Calculations with PBE+U in VASP locate the share of Li replaced by Na that brings the mean nearest-neighbour distance of LiCuCl2 (P3m1) to 2.43 Å, within 0.01 Å. The runs are restricted to 0, 33.3, 66.7 and 100 %.

Initially, at 33.3 %, the value is 2.38 Å. To learn which way raises the value, which is too low, a second run at 66.7 % follows, with 2.40 Å. A further step, to 100 %, yields 2.43 Å. The result matches the target of 2.43 Å within the tolerance, so the search ends after three runs.